Finding a target volume per atom among crystals of space group R3 that contain oxygen

Which of the 10 crystals of space group R3 that contain oxygen reaches a volume per atom of 10.95 Å³, within 0.09 Å³? The candidates are calculated in turn with PBEsol, using the unnamed plane-wave code. For all candidates, the mean atomic mass is known in advance:

<table>
<tr><th>candidate</th><th>mean atomic mass (u)</th></tr>
<tr><td>Mn2FeAgO6</td><td>36.96</td></tr>
<tr><td>LuAlIn2O6</td><td>52.76</td></tr>
<tr><td>Mn2FeAuO6</td><td>45.87</td></tr>
<tr><td>Al3InO6</td><td>29.18</td></tr>
<tr><td>Li2BiAsO6</td><td>39.38</td></tr>
<tr><td>La4Y2O9</td><td>58.50</td></tr>
<tr><td>Mn2FeCuO6</td><td>32.53</td></tr>
<tr><td>Sc3InO6</td><td>34.57</td></tr>
<tr><td>MgCdGeSnO6</td><td>42.40</td></tr>
<tr><td>Li2TaNbO6</td><td>38.37</td></tr>
</table>

For crystals of space group R3 that contain oxygen, earlier results indicate that a higher mean atomic mass mostly goes with a larger volume per atom, and the choice of candidates is guided by this.

1. The first candidate is Li2TaNbO6, and its volume per atom comes out as 10.51 Å³.
2. Since the value lies below the target, MgCdGeSnO6 follows, with its higher mean atomic mass of 42.40 u. It yields 10.97 Å³.

The result falls within the tolerance, and the search among the crystals stops here after two runs.